For Si3Ge (R3m), the goal is a volume per atom of 19.442 Å³ within 0.040 Å³, and LDA calculations in CP2K 2026.2 are used to find the pressure that achieves it. Because the runs could be performed only at 0, 1, 2, 3 and 4 GPa, the search for the wanted value is restricted to these settings.

At 1 GPa, the initial run gives 19.851 Å³.

The value so far was too high. Because pressure lowers the volume per atom, the next run used 3 GPa, which gave 19.456 Å³.

This lies within the tolerance, so the search ends here.